# Which biaxial strain in the (010) plane gives Ta2NbSbO10 (Pm) the band gap I want

Goal: a band gap of 1.708 eV for Ta2NbSbO10 (Pm), within 0.020 eV, by adjusting the biaxial strain in the (010) plane. Calculations: PBEsol, VASP 6.6.1. The only settings available for runs are 0, +1.5, +3 and +4.5 %.

At 0 % the result is 1.848 eV.

The next run uses +1.5 % and gives 1.721 eV. I chose it because the first run, made at the extreme setting, gave a result that was too high, so only settings on one side were left. This run meets the target. The answer is +1.5 %, giving 1.721 eV.